### Target volume per atom for SiC (zinc blende): search over pressure

This search targets a volume per atom of 10.16 Å³, within 0.04 Å³, for SiC (zinc blende), varying the pressure. All runs use PBE in ABINIT 10.8.3. Runs can be performed at 0, 5, 10 and 20 GPa, and at no other setting.

The first run, at 0 GPa, gives 10.48 Å³. It is known that pressure lowers the volume per atom. As the value was too high, the search moved to 10 GPa, and the result was 10.04 Å³. From a straight line through the two latest runs, the target lies at about 7.3 GPa. The nearest setting available is 5 GPa. It gives 10.25 Å³. The target of 10.16 Å³ falls between the results for 5 GPa and 10 GPa, which are neighbouring settings. Both results miss it by more than the tolerance. The nearest is 5 GPa, which gives 10.25 Å³. On a straight line between the two, the target corresponds to roughly 7.1 GPa.

The runs described above are given in the table below in chronological order.

```
pressure (GPa)  volume per atom (Å³)
0                              10.48
10                             10.04
5                              10.25
```